## Search among crystals of space group P-3m1 for a target formation energy

Among 11 crystals of space group P-3m1, we looked for a formation energy of −2.8028 eV/atom to within 0.1000 eV/atom, calculating one candidate at a time with PBEsol in the unnamed code.

The table below lists the mean nearest-neighbour distance of each candidate, taken from earlier calculations.

```
candidate    mean nearest-neighbour distance (Å)
TiAg                                       2.803
Ir3Si2                                     2.410
TiSi3O8                                    1.647
HfWC2                                      2.241
IrRu                                       2.628
SrMg2F6                                    2.112
Ru3Si2                                     2.418
KPrH2                                      2.541
AlGa2InO6                                  1.960
Ce2ZrSe6                                   2.813
CoNi3Cu2Sn6                                2.540
```

Among crystals of space group P-3m1, a larger mean nearest-neighbour distance had mostly gone with a higher formation energy in earlier results, and we chose candidates accordingly. We started with HfWC2, which gave −0.1394 eV/atom. Too high. The next candidate, TiSi3O8, had a smaller mean nearest-neighbour distance of 1.647 Å and came out at −2.8499 eV/atom. This crystal met −2.8028 eV/atom, which ended the search after two runs.